Which of 11 crystals that contain tin has an effective hole mass of 1.06 mₑ, within 0.03 mₑ? The effective hole mass is calculated with r2SCAN+D3(BJ) in the unnamed plane-wave code, one candidate at a time.

Each candidate's band gap is available from earlier work, summarised here:

```
candidate   structure  band gap (eV)
SnSeS            C2/m          1.129
Ag2SnSeS2      Cmc2_1          0.467
Sn3SeS5            R3          1.570
ZnCdSn2O4      P4/nmm          1.114
Sn4Se7S          P3m1          0.999
ZrSnSe2S2        P3m1          0.872
MgTiZnSnO6         R3          3.312
PtSnS4           P2/m          1.220
HfSn2SeS5        P3m1          1.072
ZnSnSe2           R3m          0.818
Si7SnC8          P3m1          1.194
```

The choice is guided by a trend seen earlier for crystals that contain tin: those with a larger band gap tend to have a larger effective hole mass.

1. Candidate one is PtSnS4, and it gives 0.86 mₑ.
2. Below target. Next is Sn3SeS5, chosen for its larger band gap (1.570 eV), and it gives 1.05 mₑ.

This crystal fits the target, and the search ends here.